At which strain along [11-20] under uniaxial stress does the density of AlGaInSb3 (P3m1) reach 4.833 g/cm³, within 0.004 g/cm³? Calculations with PBE in SIESTA 5.4.2 answer this. Calculations can be done at 0, +1.2, +2.4 and +3.6 % and at no other setting.

The search begins at +3.6 %, with a result of 4.808 g/cm³.

It is known that stretching a crystal usually lowers its density. With the current value too low, the search continues at +2.4 %, which yields 4.836 g/cm³. The result lies close enough to 4.833 g/cm³, so the search stops after two runs.